Crystals that contain oxygen: selection by Young's modulus

Task: find which of 9 crystals that contain oxygen has a Young's modulus of 253.77 GPa, within 7.00 GPa. Young's modulus calculated one candidate at a time with PBE in VASP.

Formation energy for each candidate, from earlier calculations:

\begin{tabular}{lr}
\hline
candidate & formation energy (eV/atom) \\
\hline
Li2BiAsO6 (R3) & -1.3780 \\
NbCuO3 (R-3c) & -1.9151 \\
Hf2GeSnO8 (Immm) & -2.5501 \\
Ca2CrWO8 (I-4m2) & -2.5196 \\
NaTiAgWO6 (R3) & -2.0787 \\
Ga2O3 (C2/m) & -1.8410 \\
AlAgO2 (R-3m) & -1.9777 \\
K2TaSbO6 (Fm-3m) & -2.1115 \\
LuTaO4 (Cmmm) & -3.2201 \\
\hline
\end{tabular}

For crystals that contain oxygen, earlier results give a trend: where the formation energy is higher, the Young's modulus is mostly lower. The choice of candidates follows this. First candidate: Li2BiAsO6. Young's modulus: 68.74 GPa. To bring the result up, Hf2GeSnO8 is calculated next, with a lower formation energy of -2.5501 eV/atom. It gives 251.95 GPa. That meets the target of 253.77 GPa, so this crystal is the one looked for. Stopped after two runs.